To identify a crystal with a volume per atom of 27.232 Å³ (tolerance 1.000 Å³) among 12 crystals that contain bromine, candidates were calculated sequentially with rVV10 in the unnamed code. The following table lists the candidates with their mean atomic masses, which are known beforehand.

```
candidate	structure	mean atomic mass (u)
Ge3I5Br	P3m1	103.59
SnAsBr	P3m1	91.18
CrBr2	C2/m	70.60
GeSnBr4	P4/nmm	85.16
AgPbBrO	P4/nmm	102.74
ScPbAsBr2	P-6m2	97.38
SnAs2H22C16Br6F2	P-1	20.41
PbH22C16Br6N2F2	P-1	19.73
TiPBr	P-6m2	52.91
InBiI2Br4	P1	112.15
FeNi2Br5Cl	P3m1	67.58
ZnIn2P2Br2	R3m	73.83
```

For crystals that contain bromine, earlier results indicate that a higher mean atomic mass mostly goes with a larger volume per atom. The next candidate is chosen on this basis.

Starting with ZnIn2P2Br2, the result is 28.554 Å³.

Since the value is above the target, FeNi2Br5Cl is chosen next for its lower mean atomic mass of 67.58 u. It yields 23.520 Å³.

From a straight line through the two most recent results, the target lies at a mean atomic mass of about 72.19 u. The next run is therefore CrBr2 (mean atomic mass 70.60 u), giving 27.123 Å³.

The result matches the target, which identifies this crystal as the one sought and ends the search.